**Search for the pressure that sets the density of TaSbO5 (I4mm)**

This section searches for the pressure that gives TaSbO5 (I4mm) a density of 5.241 g/cm³, with a tolerance of 0.020 g/cm³. All runs use PBEsol, as implemented in VASP. Calculations are available only at 0, 3, 6 and 9 GPa.

We start at 0 GPa, which gives 4.890 g/cm³. It is known that pressure raises the density. With the value so far too low, the search moves to 6 GPa, which yields 5.125 g/cm³.

A straight line through the last two runs reaches the target at about 9.0 GPa. The nearest available setting is 9 GPa, which gives 5.247 g/cm³. This run is within the tolerance, and the search concludes after three runs.

The complete sequence of runs described above is given in the following table.

| pressure (GPa) | density (g/cm³) |
|---|---|
| 0 | 4.890 |
| 6 | 5.125 |
| 9 | 5.247 |